Which shear strain between [11-20] and [0001] brings ZrN (NiAs type) to the wanted mean nearest-neighbour distance?

Our target is a mean nearest-neighbour distance of 2.2547 Å for ZrN (NiAs type), within 0.0010 Å. We vary the shear strain between [11-20] and [0001] and calculate each setting with LDA in CP2K. At present the workflow accepts just the settings 0, +0.75, +1.5 and +2.25 %.

The first result is 2.2618 Å, at 0 %. At the outermost setting the first run gives a value that is too high. The remaining candidates all lie on one side, and the next run, with +0.75 %, gives 2.2548 Å. This lies within the tolerance, and the search closes after two runs.